The task is to identify, among 11 tellurium-doped crystals that contain antimony, a crystal whose substitution energy equals -0.347 eV within 0.030 eV. Calculations are performed with MACE-MPA-0 in MACE for one candidate at a time.

For each candidate, the change in volume per atom is already known from previous calculations, as the table shows.

```
candidate	crystal structure	defect	change in volume (%)
GaIn2Sb2As	P3m1	Te-doped, cell of 24 atoms	0.51
B3SbAs2	Imm2	Te-doped, cell of 30 atoms	1.86
Ga2InSb2As	P3m1	Te-doped, cell of 24 atoms	0.23
AlGaInSb3	Pmm2	Te-doped, cell of 24 atoms	-0.01
AlInSbAs	P3m1	Te-doped, cell of 36 atoms	0.04
KSbSe2	P2/c	Te-doped, cell of 32 atoms	1.17
Ga3InSb4	R3m	Te-doped, cell of 32 atoms	0.42
GaSb	zinc blende	Te-doped, cell of 32 atoms	0.34
GaInSb2	Cm	Te-doped, +2% biaxial strain in the (11-20) plane, cell of 36 atoms	0.19
Ga2SbAs	P-4m2	Te-doped, cell of 32 atoms	0.20
Ga5SbAs4	Cm	Te-doped, cell of 30 atoms	1.74
```

For tellurium-doped crystals that contain antimony, earlier results indicate that a larger change in volume per atom mostly comes with a higher substitution energy, so the next candidate is picked accordingly. We begin with Te-doped Ga5SbAs4, and the calculation gives 0.203 eV. To bring the value down toward the target, a crystal with a smaller change in volume per atom is chosen next: Te-doped KSbSe2, at 1.17 %, which gives 0.396 eV. The result for Te-doped KSbSe2 moved away from the target, contrary to the rule of thumb, so the change in volume per atom is evidently not the only factor. The search continues nonetheless. Because the last result is too high, we move to Te-doped GaSb, whose change in volume per atom of 0.34 % is smaller. The calculation yields -0.225 eV. The straight line through the last two results hits the target near 0.18 % in change in volume per atom. Of the crystals left, Te-doped GaInSb2 is nearest, with 0.19 %. It comes out at -0.352 eV. Since the value falls inside the tolerance, the search ends here with this crystal as the one sought.